Calculations in UPET 0.3.1 with PET-OMat-S+D3(BJ) are used here. They should find the pressure at which HfSe2 (P4_2/nmc) reaches a volume per atom of 23.077 Å³, within 0.030 Å³. The choice of settings is fixed. Calculations can be done at 0, 0.5, 1, 1.5 and 2 GPa, and at no other values.

We start at 0 GPa. The result is 23.357 Å³. Our value is too high. Because pressure lowers the volume per atom, the search moves toward 1 GPa. That run gives 23.079 Å³. This is within the tolerance. The search ends.